### How the biaxial strain in the (010) plane sets the volume per atom of ZrTi2Pb3O9 (Pm)

Using PBE in VASP 6.6.1, we will search for the biaxial strain in the (010) plane at which the volume per atom of ZrTi2Pb3O9 (Pm) comes to 14.67 Å³, allowing a deviation of 0.02 Å³. In this tutorial, the only settings we can run are -0.8, 0, +0.8 and +1.6 %.

Our first try is at 0 %, and it gives 14.37 Å³. So far the value is too low. Since stretching a crystal usually gives it more volume, the next setting should lie on the side this points to, so we try +0.8 %. It gives 14.52 Å³. From the last two runs, a linear estimate puts the target at roughly +1.60 %. We take +1.6 %, the nearest available setting, and obtain 14.66 Å³. We are now within the tolerance, which ends the search after three runs.